# The minimum direct gap of Si2N2O (Cmc2_1) as a function of biaxial strain in the (001) plane

Our task is to find the biaxial strain in the (001) plane that brings the minimum direct gap of Si2N2O (Cmc2_1) to 5.286 eV, within 0.040 eV. Each trial is a calculation with LDA, run in Quantum ESPRESSO. The available settings are limited to -3, -2, -1 and 0 %. Other settings cannot be computed.

We start at -2 %. The result is 5.355 eV. That is too high. One run does not show which way to go, so a second run follows at -3 %. It gives 5.543 eV. This moved the value away from the target, so we go the other way. At -1 % the result is 5.169 eV. The settings -2 % and -1 % are neighbours, and the target of 5.286 eV lies between their results. Neither result is within the tolerance, though. The closest is -2 %, with 5.355 eV. A straight line between the two results reaches the target at about -1.6 %.